La (diamond): pressure against volume per atom

Question: at which volume per atom does the pressure of La (diamond) reach 2.2 GPa, within 0.7 GPa? Calculations with PBEsol in the unnamed code answer it. Runs are possible only at 31.164, 32.581, 33.997, 35.414, 36.83, 38.247 and 39.664 Å³.

The first run, at 35.414 Å³, gives 0.0 GPa.
The value so far is too low. Since a smaller volume means a higher pressure, the next run uses 32.581 Å³, which gives 5.6 GPa.
A straight line through the two latest runs hits the target at about 34.3 Å³. At 33.997 Å³, the nearest available setting, the result is 2.5 GPa.
The target, 2.2 GPa, is reached within tolerance, so the search ends here after three runs.